There are 11 crystals that contain vanadium to choose from, and the aim is a c-axis phonon-limited resistivity at 300 K of 78 μΩ cm, within 3 μΩ cm. Each candidate's c-axis phonon-limited resistivity at 300 K is computed separately at the r2SCAN level in the unnamed code. Earlier calculations give the Fermi velocity of each candidate, as listed in the table below.

| candidate | structure | mean Fermi velocity (×10⁵ m/s) |
|---|---|---|
| V2Ga | I4/mmm | 2.9 |
| ZrVSi2 | P4/mmm | 3.2 |
| VWC2 | P-3m1 | 3.4 |
| TaVC | P3m1 | 3.0 |
| VW2 | I4/mmm | 6.9 |
| V2Sn | I4/mmm | 3.4 |
| TiVCN | R3m | 4.3 |
| HfVB2 | P4/mmm | 6.6 |
| VWN2 | P-6m2 | 4.4 |
| TiVC2 | R-3m | 4.3 |
| TaVN2 | P-6m2 | 3.0 |

In earlier results for crystals that contain vanadium, the Fermi velocities and c-axis phonon-limited resistivities at 300 K have mostly moved in opposite directions, a higher Fermi velocity usually meaning a lower c-axis phonon-limited resistivity at 300 K. The selection follows this pattern.

1. Starting with TiVCN, one obtains a c-axis phonon-limited resistivity at 300 K of 55 μΩ cm.
2. This is too low, so a crystal with a lower Fermi velocity is taken next: ZrVSi2, whose Fermi velocity is 3.2 ×10⁵ m/s. It gives 78 μΩ cm.

This is the crystal that was looked for, and no further candidates need be examined.